# Finding the strain along [1-100] under uniaxial stress at which GaInSe2 (R3m) reaches a given volume per atom

At what strain along [1-100] under uniaxial stress does the volume per atom of GaInSe2 (R3m) reach 27.224 Å³, to within 0.030 Å³? We answer this with calculations using r2SCAN+D3(BJ) in VASP 6.6.1. We are restricted to the settings 0, +1.5, +3 and +4.5 %, and no other runs can be performed.

A first calculation at 0 % yields 26.850 Å³.

At this stage the value is too low. It is known that stretching a crystal usually gives it more volume, and so the setting +3 % should bring the value closer to the target. The run gives 27.242 Å³. This falls within the tolerance, and with it the search ends after two runs in all.